**Selecting from films with (001) faces by electron affinity**

The question is which of 14 films with (001) faces comes within 0.100 eV of an electron affinity of 1.409 eV. Calculations with HSE06@PBE in GPAW 26.7.0 check one candidate at a time. These calculations use structures relaxed earlier with PBEsol. Earlier calculations give the band gap of each candidate:

```
candidate       crystal structure                     film  band gap (eV)
PbTe(001)               rock salt                    9.6 Å           1.12
KI(001)                 rock salt                   14.0 Å           4.94
BaSrSnO4(001)                   –  13 Å, Sr at the surface           4.15
ZnWO4(001)                   P2/c                    9.8 Å           4.75
Ir2SbAsS2(001)               P2_1                   17.7 Å           1.05
LiCl(001)               rock salt                    7.7 Å           7.01
CaSe(001)               rock salt                    8.8 Å           3.34
LiI(001)                        –  15 Å, Li at the surface           5.20
CaO(001)                rock salt                   11.9 Å           4.33
PbGeO3(001)                  C2/m                   13.4 Å           2.26
YGaO3(001)                   C2/m                   18.1 Å           3.25
KSbF6(001)                  Fm-3m                    9.0 Å           7.89
LiInO2(001)              I4_1/amd                    9.3 Å           2.31
ZrS2(001)                  P2_1/c                   12.4 Å           2.02
```

For films with (001) faces, earlier results link a larger band gap to a smaller electron affinity in most cases. The search uses this to pick candidates. We start with LiCl(001). Its electron affinity comes out as 0.973 eV. The result stays under the target. The next candidate, LiI(001), has a smaller band gap (5.20 eV) and gives 1.355 eV. The value falls within the tolerance, which makes this the crystal the search looks for.